One candidate at a time, the formation energy is calculated with SevenNet-0 in SevenNet 0.13.0 until one of 15 crystals that contain phosphorus gives −0.2187 eV/atom within 0.0400 eV/atom. Known volume per atom per candidate, taken from previous calculations:

| candidate | volume per atom (Å³) |
|---|---|
| Zn2CdSb2P4 (P-42m) | 24.340 |
| AlInBiP (R3m) | 30.136 |
| Ga7As6P (R3m) | 23.321 |
| Ga5Sb2AsP2 (Cm) | 24.478 |
| AlIn3Bi2P2 (P1) | 30.902 |
| AlBP2 (P-4m2) | 15.835 |
| TiTaPN (I-4m2) | 13.003 |
| Y3InPN3 (P4/mmm) | 16.823 |
| AlIn5P6 (Cm) | 25.394 |
| Ga2In2As3P (R3m) | 25.812 |
| Ca2LaSiP (P4mm) | 32.679 |
| Nb4As3P (P1) | 17.563 |
| Ti2Ta2PN3 (I4/mmm) | 11.559 |
| Al3BAs2P2 (Pmm2) | 19.431 |
| Zn4Cu4AsP3 (P-43m) | 15.633 |

For crystals that contain phosphorus, volume per atom and formation energy have mostly risen together in earlier results: a larger volume per atom, a higher formation energy. Candidates are picked accordingly. First candidate: AlIn3Bi2P2, with a formation energy of −0.0767 eV/atom. The result is too high. The next candidate is AlInBiP, with a smaller volume per atom of 30.136 Å³. It gives −0.0977 eV/atom. A smaller volume per atom should lower the result. Candidate Ga2In2As3P (25.812 Å³) gives −0.2730 eV/atom. Search ended without a match after three runs. From the results so far and the search rule, the wanted crystal should have a volume per atom between 25.812 Å³ and 30.136 Å³, but no untried candidate falls in that range. Closest result: Ga2In2As3P, at −0.2730 eV/atom.